### Share of In replaced by Al needed for the target mean nearest-neighbour distance of In5Sb2As3 (Cm)

Goal: the share of In replaced by Al at which the mean nearest-neighbour distance of In5Sb2As3 (Cm) reaches 2.521 Å, within 0.005 Å. Calculations with PET-MAD-S 1.6 in UPET answer this. Only the settings 0, 20, 60, 80 and 100 % are available for runs.

We start at 20 % and obtain 2.614 Å.

The value is too high. With one run the direction is unknown, so we try 80 %, which gives 2.522 Å.

This is close enough to the target, and the search ends after two runs.